## How the strain along [0001] under uniaxial stress sets the density of AlN (wurtzite)

Using PET-OMat-S in UPET, we will search for the strain along [0001] under uniaxial stress at which the density of AlN (wurtzite) comes to 3.243 g/cm³, allowing a deviation of 0.004 g/cm³. For this question, the allowed settings are -2, -1, 0, +1 and +2 %. A run at any other setting is not possible.

As a first run, we take -1 %. This gives 3.222 g/cm³.

So far the value is too low. Since stretching a crystal usually lowers its density, the next setting should lie on the side this points to, so we try -2 %. It gives 3.241 g/cm³.

That is within the tolerance of the target, so the search is finished.